### Tuning the Poisson's ratio of Al4BSb5 (Imm2) by share of Sb replaced by As

Target: a Poisson's ratio of 0.3339 for Al4BSb5 (Imm2), within 0.0020. Setting varied: share of Sb replaced by As. Method: SevenNet-0 in SevenNet. The data set covers 40, 60, 80 and 100 % and no other settings.

We start at 80 %. This gives 0.3076. Too low. A single run gives no direction, so we try 60 %. The result is 0.3228.

A linear estimate from the last two runs gives about 45 %. We run at the nearest setting, 40 %, and get 0.3329. The result is within the tolerance, so no further run is needed.